Which of 11 crystals that contain germanium has a band gap of 5.074 eV, within 0.100 eV? We calculated the band gap for one candidate at a time with r2SCAN in the unnamed code.

Previous calculations provide the mean nearest-neighbour distance for every candidate, listed below.

\begin{tabular}{lr}
\hline
candidate & mean nearest-neighbour distance (Å) \\
\hline
SiGeO4 (F-43m) & 1.621 \\
Si3GeC4 (P3m1) & 1.896 \\
ZrSi3Ge2N8 (Cc) & 1.771 \\
Ti3MoGe2 (P-3m1) & 2.616 \\
Si3Ge2SnN8 (Cc) & 1.766 \\
BaGe5 (P6/mmm) & 2.765 \\
SiGe3C4 (Cm) & 1.930 \\
Mg2Ge3 (C2/m) & 2.863 \\
Sc2GeTe4 (I-4m2) & 2.906 \\
GeSb2S4 (I-4m2) & 2.701 \\
Si6GeSn5N16 (P1) & 1.792 \\
\hline
\end{tabular}

Going by earlier results for crystals that contain germanium, candidates with a larger mean nearest-neighbour distance should mostly have a smaller band gap, so the choice is made on that basis.

Starting with ZrSi3Ge2N8, we obtain 3.463 eV. That is too low, so next is a crystal with a smaller mean nearest-neighbour distance: SiGeO4, at 1.621 Å. It gives 5.123 eV. This crystal matches the target of 5.074 eV, and the search stops.